### Screening crystals of space group Cm by mean nearest-neighbour distance

Goal: among 10 crystals of space group Cm, one with a mean nearest-neighbour distance of 2.3907 Å, within 0.0400 Å. Candidates run one by one with PBE in VASP.

The candidates, with mean atomic mass as already known:

```
candidate   mean atomic mass (u)
BiSb3PClO4                  70.5
Pb6TeSe3S2                 139.3
Bi3SbTe5Se                 146.6
Ti2Pt2SeS7                  65.8
Li2TaNbO6                   38.4
AlGaInN3                    42.3
Ga5InAs5P                   72.4
Na2P2Te3S3                  58.7
Al4Se2SI                    53.1
GaIn4As2P3                  77.2
```

Earlier results for crystals of space group Cm show that those with a higher mean atomic mass mostly have a larger mean nearest-neighbour distance. This guides the choice.

The first candidate, Ga5InAs5P, gives 2.4717 Å. This is too high, so a crystal with a lower mean atomic mass is taken next: Ti2Pt2SeS7, whose mean atomic mass is 65.8 u. It gives 2.3602 Å. This crystal meets the target of 2.3907 Å within tolerance. Search ends.